For Ni3IrSi4 (Pm), the question is which biaxial strain in the (100) plane brings the strain normal to the plane to -1.729 % within 0.200 %. Calculations with MACE-MPA-0 in MACE were used to find out. For this part of the report, the only settings that could be modelled were -2, -1, +1 and +2 %.

I started at -2 %, which gives 1.926 %.

It is known that a crystal that is stretched in a plane usually gets thinner across it. As the result up to this point was too high, this pointed towards +1 %, which gave -0.836 %.

A linear estimate based on the last two runs gives about +2.0 %. The nearest available setting is +2 %, and there the result is -1.598 %.

Since this is within the tolerance, the search stopped at this point, having taken three runs.